The question here is at which biaxial strain in the (001) plane the strain normal to the plane of Co3Ni3Sn4S4 (Cm) comes to -1.384 %, to within 0.100 %. Calculations with PET-OMat-S in UPET 0.3.1 are used to find it. Only the following settings can be computed: -1.6, -0.8, +0.8 and +1.6 %.

Our starting point is -0.8 %. There the result is 0.727 %. We know that a crystal that is stretched in a plane usually gets thinner across it. With the current value too high, this points to +1.6 % as the next setting, and the run there gives -1.347 %. This value is close enough to the target, so the search is finished.